# A crystal with a chosen Debye temperature from among crystals of four elements

Among 13 crystals of four elements, we look for one whose Debye temperature comes to 429.87 K within 20.00 K, calculating the Debye temperature with MACE-MPA-0 in MACE for one candidate after another.

Previous calculations have already established the mean nearest-neighbour distance of the candidates, and these values are listed here.

| candidate | structure | mean nearest-neighbour distance (Å) |
|---|---|---|
| VCrCN | P4/mmm | 2.0288 |
| Ba3Al3Si2Ge | R32 | 2.8443 |
| V2SiSnO8 | Imm2 | 1.8648 |
| Zr2Hf3TiN6 | C2/m | 2.2294 |
| MnWAsP | P3m1 | 2.3593 |
| YTaSiGe | Pmc2_1 | 2.6252 |
| Ba2TiPbO6 | Fm-3m | 2.2026 |
| Ba2CaHf3O9 | P4/mmm | 2.2438 |
| NiPd2RuSi8 | Cm | 2.4005 |
| Co2NiRuSi4 | R-3m | 2.3788 |
| Mg3HgSeS3 | P3m1 | 2.5102 |
| PdPtSiGe | Pc | 2.4628 |
| Sr3HfSnO7 | I4mm | 2.1909 |

Earlier results for crystals of four elements show that those with a larger mean nearest-neighbour distance mostly have a lower Debye temperature. This guides the choice among the candidates.

1. The search starts with YTaSiGe, and the result is 369.81 K.
2. As the last result is too low, we move to Mg3HgSeS3, whose mean nearest-neighbour distance is smaller at 2.5102 Å, and obtain 243.52 K.
3. With Mg3HgSeS3 the result moves away from the target rather than towards it. The mean nearest-neighbour distance is thus not all that matters, though it still guides the further search. Being too low, this points towards a smaller mean nearest-neighbour distance. The candidate Zr2Hf3TiN6, with a mean nearest-neighbour distance of 2.2294 Å, gives 531.14 K.
4. Taking the last two results as lying on a straight line, one expects the target near a mean nearest-neighbour distance of 2.3283 Å. We therefore calculate MnWAsP, whose mean nearest-neighbour distance of 2.3593 Å is the closest left, and obtain 429.44 K.

That agrees with 429.87 K within the tolerance, so this crystal is the one we were looking for.